### Share of Se replaced by S as a handle on the band gap of PtSe2 (single layer)

Using PW91 in GPAW, we vary the share of Se replaced by S for PtSe2 (single layer) until its band gap comes to 1.736 eV, within 0.010 eV. We took the structures as relaxed with PBE and did not relax them again. Keep in mind that runs can be done only at 33.3, 66.7, 83.3 and 100 %.

Starting at 83.3 %, we get 1.645 eV. The value is below the target. Since one run gives no direction, we try 33.3 % next, which gives 1.463 eV. Wrong direction, so we switch to the other side and run at 100 %, obtaining 1.730 eV. That is close enough to the target of 1.736 eV, and the search stops.

The following table gives each of these runs in turn, from first to last.

<table>
<tr><th>share replaced (%)</th><th>band gap (eV)</th></tr>
<tr><td>83.3</td><td>1.645</td></tr>
<tr><td>33.3</td><td>1.463</td></tr>
<tr><td>100</td><td>1.730</td></tr>
</table>